We searched among 11 crystals of space group Cm for one with a band gap of 0.820 eV, within 0.090 eV, calculating the band gap with mBJ in VASP for one candidate at a time. Structural relaxation had been carried out separately with r2SCAN before the properties were computed. Each candidate's mean atomic mass was known beforehand and is given in the table below.

| candidate | mean atomic mass (u) |
|---|---|
| B6AsP5 | 24.6 |
| AlIn4SbAs4 | 90.8 |
| WSnO5 | 54.6 |
| Sc2AlB5N8 | 17.7 |
| SiGe3 | 61.5 |
| Al3SbAsP | 51.4 |
| HfIn4Si2GeO14 | 45.0 |
| Ga3SbAsP | 72.8 |
| Ga2In3Sb5 | 109.3 |
| MgSiGeSnN4 | 37.5 |
| Sc3B5N8 | 18.8 |

Earlier results for crystals of space group Cm show that those with a higher mean atomic mass mostly have a smaller band gap, and this trend guided the choice among the candidates.

For the first candidate, HfIn4Si2GeO14, we obtain a band gap of 4.649 eV.

As the value lies above the target, the search continued with Ga2In3Sb5, which has a higher mean atomic mass of 109.3 u and gives 0.381 eV.

This is below the target, so we turned to a crystal with a lower mean atomic mass, namely AlIn4SbAs4 (90.8 u), which gives 0.772 eV.

Its value matches the target of 0.820 eV within the tolerance, so this is the crystal that was sought.